Our aim is a minimum direct gap of 1.06 eV for Bi2Te2S (single layer), within 0.01 eV. The setting to vary is the strain along a shortest lattice vector under uniaxial stress, and each run is a PBE calculation in GPAW. Runs can be done at 0, +1.2, +2.4 and +3.6 %, but not at any setting in between or beyond.

The first run, at 0 %, gives 1.22 eV. The first run used the setting at one end of the range, and its value came out too high. That leaves only settings on one side, so the next run uses +1.2 %. It gives 1.15 eV. Drawing a straight line through the last two points puts the target near +2.7 %, so we run at +2.4 %, the closest setting available, and get 1.06 eV. This lies within the tolerance, and we stop here after three runs.